At which pressure does the lattice parameter c of CO2 (Cmce) come to 6.09 Å, within 0.02 Å? Calculations with HSE06+D3 in VASP answer this. Only the settings 0, 2, 4 and 6 GPa can be used for the calculations.

We start at 0 GPa, which gives 6.56 Å. The value so far is too high. Since pressure usually shortens the lattice parameters, the next run moves to 2 GPa, which gives 6.32 Å. Drawing a straight line through the last two results gives about 3.9 GPa for the target. The closest setting that can be run is 4 GPa. It gives 6.19 Å. From the last two runs, a linear estimate places the target near 5.5 GPa. The run at 6 GPa, the nearest available setting, gives 6.10 Å. This is within the tolerance, so the search ends here after four runs.

For reference, all runs are collected in the following table in the order they were made.

<table>
<tr><th>pressure (GPa)</th><th>c (Å)</th></tr>
<tr><td>0</td><td>6.56</td></tr>
<tr><td>2</td><td>6.32</td></tr>
<tr><td>4</td><td>6.19</td></tr>
<tr><td>6</td><td>6.10</td></tr>
</table>